Our target is a density of 9.3 g/cm³, within 0.4 g/cm³, among 13 crystals of two elements. Candidates are calculated one at a time with optB88-vdW in VASP 6.6.1. Below, the candidates are listed together with their known mean atomic mass.

```json
[
  {"candidate": "BaAu2", "structure": "P6/mmm", "mean atomic mass (u)": 177.09},
  {"candidate": "CaMg3", "structure": "Fm-3m", "mean atomic mass (u)": 28.25},
  {"candidate": "LaB2", "structure": "P6/mmm", "mean atomic mass (u)": 53.51},
  {"candidate": "MoPb2", "structure": "P6_222", "mean atomic mass (u)": 170.12},
  {"candidate": "Si3Ge", "structure": "P2/m", "mean atomic mass (u)": 39.22},
  {"candidate": "AlNi2", "structure": "I4/mmm", "mean atomic mass (u)": 48.12},
  {"candidate": "HfSi", "structure": "Cmmm", "mean atomic mass (u)": 103.29},
  {"candidate": "SnS2", "structure": "Ibam", "mean atomic mass (u)": 60.94},
  {"candidate": "Pd3Pt", "structure": "P-6m2", "mean atomic mass (u)": 128.59},
  {"candidate": "TaGe", "structure": "P6_3/mmc", "mean atomic mass (u)": 126.79},
  {"candidate": "SiC5", "structure": "P3m1", "mean atomic mass (u)": 14.69},
  {"candidate": "CaSe", "structure": "rock salt", "mean atomic mass (u)": 59.52},
  {"candidate": "GeSn", "structure": "wurtzite", "mean atomic mass (u)": 95.67}
]
```

We are guided by earlier results for crystals of two elements, in which a higher mean atomic mass mostly came with a higher density.

The search starts with SiC5, which gives 3.3 g/cm³. Being below the target, this calls for a candidate with a higher mean atomic mass. GeSn, at 95.67 u, gives 5.3 g/cm³. To bring the result up, we pick a crystal with a higher mean atomic mass, namely MoPb2 (170.12 u), and obtain 12.5 g/cm³. Drawing a straight line through the last two points, we expect the target at a mean atomic mass of roughly 137.03 u. Pd3Pt, at 128.59 u, is the nearest of those remaining and gives 13.8 g/cm³. The rule of thumb fails for Pd3Pt, whose result moved away from the target. The mean atomic mass is clearly not all that counts, but we keep going. To bring the result down, we pick a crystal with a lower mean atomic mass, namely HfSi (103.29 u), and obtain 9.6 g/cm³. The result falls within the tolerance, so this is the crystal the search was after.